Finding a crystal with a chosen formation energy among crystals that contain hafnium

The question is which of 11 crystals that contain hafnium reaches a formation energy of -3.540 eV/atom, to within 0.100 eV/atom. Each candidate is calculated in turn using LDA in SIESTA 5.4.2. Earlier calculations provide the mean nearest-neighbour distance of each candidate, as listed below.

```
candidate   structure  mean nearest-neighbour distance (Å)
HfMoO4           P2_1                                 2.03
Zr2HfWSi4          Pm                                 2.53
HfWO4              Pc                                 2.02
HfTi2VO8           P2                                 1.91
Zr4HfN5          R-3m                                 2.25
HfTi2O6        I4/mmm                                 2.08
HfC         rock salt                                 2.29
HfNbAlC         P-3m1                                 2.36
HfSnSe2S2          Cm                                 2.57
SrHfBi2Sb4     P4/mmm                                 3.22
HfSn3Se8        P-3m1                                 2.68
```

The choice was guided by earlier results for crystals that contain hafnium, among which those with a larger mean nearest-neighbour distance mostly also have a higher formation energy.

1. HfSn3Se8 is calculated first, with a result of -0.568 eV/atom.
2. The value lies above the target. The next candidate, HfTi2VO8, has a smaller mean nearest-neighbour distance of 1.91 Å and gives -3.476 eV/atom.

This is within the tolerance, and the search ended after two runs with this crystal.